The task is to find, among 9 films with (11-20) faces, a crystal whose electron affinity is 3.6 eV within 0.1 eV. I run PBE+D3 in GPAW 26.7.0 for one candidate after another. Before these calculations, I relaxed the crystal structures with a different method, PBEsol.

Earlier calculations give the band gap for each candidate, as listed here.

| candidate | crystal structure | film | band gap (eV) |
|---|---|---|---|
| AlGa2P3(11-20) | P3m1 | 7.7 Å | 1.308 |
| Ca2SbCl(11-20) | P3m1 | 9.2 Å | 1.310 |
| AlGa2SbAs2(11-20) | P3m1 | 8.3 Å | 0.854 |
| HgZnTe2(11-20) | P3m1 | 6.7 Å | 1.613 |
| Hg2AsI(11-20) | R3m | 4.5 Å | 2.115 |
| AlGa2SbP2(11-20) | P3m1 | 8.0 Å | 0.933 |
| Cd2H2BrClO2(11-20) | P3m1 | 9.2 Å | 2.698 |
| GaInSbAs(11-20) | P3m1 | 6.4 Å | 0.385 |
| SiC(11-20) | wurtzite | 6.2 Å, H-capped | 3.397 |

Earlier results for films with (11-20) faces show that those with a larger band gap mostly have a smaller electron affinity. I use this to choose the next candidate. The first candidate is AlGa2P3(11-20), and its electron affinity comes out as 4.1 eV. I need a lower value, so I go to a crystal with a larger band gap. For Hg2AsI(11-20), with 2.115 eV, I get 3.4 eV. From a linear estimate through the last two results, I expect the target near a band gap of 1.884 eV. The closest remaining candidate is HgZnTe2(11-20), at 1.613 eV. It yields 3.7 eV. With this result I have found the crystal I was looking for.